Among 15 crystals of space group R-3, a crystal is sought whose formation energy equals -1.7361 eV/atom, within 0.0600 eV/atom. Each candidate is calculated in turn with SevenNet-l3i5+D3(BJ) in SevenNet 0.13.0.

Values of the volume per atom, taken from earlier calculations, are shown for every candidate in the table.

```
candidate   volume per atom (Å³)
Li8HfO6                      8.7
AlGaO3                       9.2
In2O3                       13.8
Na2NbSbO6                   11.9
LaTaPb2O6                   15.5
CdSnO3                      13.3
Al3GaO6                      8.9
ZnSnO3                      11.7
LuAl3O6                      9.7
Li8GeO6                      8.0
YI3                         40.6
Li8PbO6                      9.1
GaInO3                      11.4
SiSbS3                      22.1
Ba2Hf7Se16                  25.5
```

Previous results show a trend within crystals of space group R-3: a larger volume per atom mostly goes with a higher formation energy. The search uses this to choose. The search starts with Li8PbO6, whose formation energy is found to be -1.8183 eV/atom. A larger volume per atom is needed after this low result, and LuAl3O6, at 9.7 Å³, is calculated next, giving -3.1688 eV/atom. Contrary to the rule of thumb, LuAl3O6 gives a value further from the target, which shows that the volume per atom is not the only factor. Further candidates are calculated. A larger volume per atom is needed after this low result, and Ba2Hf7Se16, at 25.5 Å³, is calculated next, giving -1.3720 eV/atom. The last two results, on a straight line, point to a volume per atom near 22.3 Å³. Among the candidates not yet calculated, SiSbS3 (22.1 Å³) lies nearest and gives -0.5027 eV/atom. Against expectation from the volume per atom, the value for SiSbS3 lies further from the target. Other factors evidently play a part, and the search continues. Because the last result is too high, GaInO3 is chosen next for its smaller volume per atom, 11.4 Å³. It yields -1.7575 eV/atom. That crystal meets the target of -1.7361 eV/atom, and the search stops here.